The elastic constant C12 of 9 crystals of four elements is to be calculated with PET-OMAD-S in UPET, one candidate at a time, until one meets 90 GPa within 4 GPa.

The table below gives the mean nearest-neighbour distance of each candidate, taken from earlier calculations.

```
candidate     structure  mean nearest-neighbour distance (Å)
SrCuPdGe2         I-4m2                                2.644
Mg3ZnHg2Se6        P3m1                                2.557
Al2GaSbAs2        I-4m2                                2.505
NbAlWC           P6_3mc                                2.288
Zr2HfTaN4          P3m1                                2.222
Na2WSnO6            R-3                                2.018
Mg2Zn3Te3Se2        R3m                                2.591
BaCu2AsP           P4mm                                2.492
ScAl3Ga2N6         P3m1                                1.922
```

Earlier results for crystals of four elements show that those with a larger mean nearest-neighbour distance mostly have a lower elastic constant C12, and this guided the choice of candidates.

We begin with ScAl3Ga2N6, which gives 125 GPa.

To bring the result down, we choose a crystal with a larger mean nearest-neighbour distance, Na2WSnO6 at 2.018 Å, which gives 92 GPa.

That places it within the tolerance, and the search concludes after two runs.